### Finding the share of Si replaced by Ge that gives Si2N2O (Cmc2_1) the wanted density

At which share of Si replaced by Ge does the density of Si2N2O (Cmc2_1) reach 2.7 g/cm³, within 0.1 g/cm³? To answer this, we ran PBEsol calculations in the unnamed code. We only have calculations at 0, 25, 50, 75 and 100 %, so those are the settings to choose from.

The first run, at 75 %, gives 4.2 g/cm³. That is too high, and one run doesn't show which way to go, so a second run follows at 25 %. It gives 3.3 g/cm³. Right direction, too small a step. A run further along, at 0 %, comes out at 2.8 g/cm³. This is close enough to the target of 2.7 g/cm³, and the search ends after three runs.